## Entropy at 298 K across crystals of three elements: searching for a target value

Out of 8 crystals of three elements, the goal is one with an entropy at 298 K of 20.25 J/(K·mol of atoms), within 0.90 J/(K·mol of atoms). Candidates are calculated one after another with PET-OMAD-S in UPET 0.3.1. For each candidate the mean atomic mass is already available:

```
candidate,mean atomic mass (u)
Ge3PbO8 (Immm),46.1
PdBiSe (P2_13),131.5
Be4Se3S (P-43m),38.1
ZnCdSe2 (P3m1),83.9
HfTi2N3 (I4/mmm),52.7
BaMoO4 (I4_1/a),49.5
Li2GaAu (F-43m),70.1
ZnCdTe2 (P-4m2),108.2
```

What helps in picking candidates is that, for crystals of three elements, earlier results mostly pair a higher mean atomic mass with a higher entropy at 298 K. First up is ZnCdTe2, with an entropy at 298 K of 44.15 J/(K·mol of atoms). Too high. A lower mean atomic mass should help, so Be4Se3S is next, with a mean atomic mass of 38.1 u, and it gives 20.26 J/(K·mol of atoms). So this crystal is the one, found after two runs.